At which biaxial strain in the (001) plane does the volume per atom of HfGeN2O (Cc) reach 16.35 Å³, within 0.02 Å³? We answer this with PET-MAD-S 1.6+D3(BJ) calculations in UPET 0.3.1. The settings you can choose from are -1.5, -1, -0.5 and 0 %, and nothing in between can be run.

We start at 0 % and get 16.77 Å³. The current value is too high. We know that stretching a crystal usually gives it more volume. That points to -1 % as the next setting, and it gives 16.51 Å³. A straight line through the last two runs reaches the target at about -1.62 %. The nearest available setting is -1.5 %, which gives 16.36 Å³. That is close enough to the target of 16.35 Å³, and we stop after three runs.